At which pressure does the isotopically pure lattice thermal conductivity at 300 K of P3N5 (Imm2) reach 103 W/(m K), within 1 W/(m K)? This is answered here by calculations with PBEsol in VASP 6.6.1. For reference, the available settings are 0, 4, 8 and 16 GPa, and no others.

At 0 GPa, the first calculation yields 86 W/(m K).

Since the first run already used the outermost setting and fell short, only one side of the range is left to try. With 8 GPa, the value comes out at 103 W/(m K).

This lies within the tolerance, so the search ends after two runs.